The aim is to find, among 8 crystals that contain platinum, one with a minimum optical phonon frequency of 126.65 cm⁻¹ (tolerance 3.00 cm⁻¹). Candidates are calculated one by one using r2SCAN in the unnamed code. Earlier calculations give the following values of volume per atom for the candidates:

| candidate | structure | volume per atom (Å³) |
|---|---|---|
| Rb2PtCl6 | Fm-3m | 27.67 |
| AlCuPt2 | I4/mmm | 13.76 |
| Au3Pt | Cu3Au type | 16.90 |
| BaPtSi3 | I4mm | 19.72 |
| Pt3Rh | Cu3Au type | 14.90 |
| AlInPt6 | P4/mmm | 15.45 |
| Pd3Pt | Cu3Au type | 14.96 |
| PtRh3 | Cu3Au type | 14.10 |

For crystals that contain platinum, earlier results link a larger volume per atom to a lower minimum optical phonon frequency in most cases, so candidates were chosen with this in mind. Starting with PtRh3, the calculated minimum optical phonon frequency is 158.26 cm⁻¹. Too high. Moving to a larger volume per atom, the search takes Au3Pt, at 16.90 Å³, which returns 88.50 cm⁻¹. Taking the last two results as points on a straight line places the target at a volume per atom near 15.37 Å³. With 15.45 Å³, AlInPt6 is the nearest remaining candidate. It gives 70.23 cm⁻¹. The rule of thumb fails for AlInPt6: its result is further from the target than before. Volume per atom therefore cannot be the only factor, and the search continues. To bring the value up, a candidate with a smaller volume per atom is needed. Pt3Rh, whose volume per atom is 14.90 Å³, gives 127.82 cm⁻¹. The search ends with this crystal, whose result is within the tolerance.